The task is to find, among 9 crystals that contain sulfur, one with a formation energy of -0.76 eV/atom, to within 0.04 eV/atom. Each candidate is calculated separately with PBE in GPAW 26.7.0. The mean atomic mass of each candidate is already known and is listed in the table below.

| candidate | mean atomic mass (u) |
|---|---|
| Tl3SeS2N (Cm) | 110 |
| SiGe2PbS5 (Cm) | 60 |
| In6SiS (P-6m2) | 94 |
| MoSn3TeS7 (R3m) | 67 |
| Al5AuS8 (F-43m) | 42 |
| Sn2SeS3 (R-3m) | 69 |
| MgCuSO (Pmmm) | 34 |
| NaLi2Ga3Se3S3 (P31m) | 48 |
| SnPbSeS (R3m) | 109 |

Earlier data on crystals that contain sulfur show a tendency that helps here. Those with a higher mean atomic mass mostly also have a higher formation energy, and the next candidate is chosen accordingly.

The first calculation, for Sn2SeS3, gives a formation energy of -0.37 eV/atom.

Since the result lies above the target, we turn to a crystal with a lower mean atomic mass. This is Al5AuS8, at 42 u, and it gives -0.93 eV/atom.

A linear estimate through the last two results gives a mean atomic mass of about 50 u. Next is NaLi2Ga3Se3S3, with 48 u, the closest among the remaining candidates. The result is -0.79 eV/atom.

The search ends with this crystal, after three runs.